Using PBEsol in VASP, I vary the pressure until the mean nearest-neighbour distance of GaInO3 (C2/m) is 1.959 Å to within 0.001 Å. My runs have to be done at one of 0, 2, 4, 6 and 8 GPa.

At 0 GPa the result is 1.972 Å. So far the result is too high. I know that pressure usually brings the atoms closer together, so the next setting to try was 2 GPa. It gave 1.966 Å.

The last two runs, joined by a straight line, point to about 4.3 GPa. The closest I can take is 4 GPa, which gives 1.961 Å. Closer, but not there yet. Going further in the same direction, 6 GPa gives 1.955 Å. No setting hits the target. 4 GPa and 6 GPa are neighbours, and 1.959 Å lies between their results, but neither is within tolerance. The closest is 4 GPa with 1.961 Å. A straight line between the two reaches 1.959 Å at about 4.7 GPa.

The table below collects the runs from this entry in the order I ran them.

```
pressure (GPa),mean nearest-neighbour distance (Å)
0,1.972
2,1.966
4,1.961
6,1.955
```